We want the minimum direct gap of K2S3 (Cmc2_1) to be 1.36 eV, within 0.02 eV. The question is which thickness of a film with (100) faces gives this. Calculations with PBE in GPAW answer it. The runs can be done at 3.7, 7.3, 11 and 14.7 Å. No other settings are possible.

The first setting is 14.7 Å. The value there is 1.29 eV.

Step 2. The value from the first run is too low. That run used an end setting, so all remaining settings lie on one side of it. We take 7.3 Å next. The result is 1.62 eV.

Now the target is bracketed by 7.3 Å and 14.7 Å. A run at 11 Å gives 1.35 eV.

That is within the tolerance, and no further run is needed.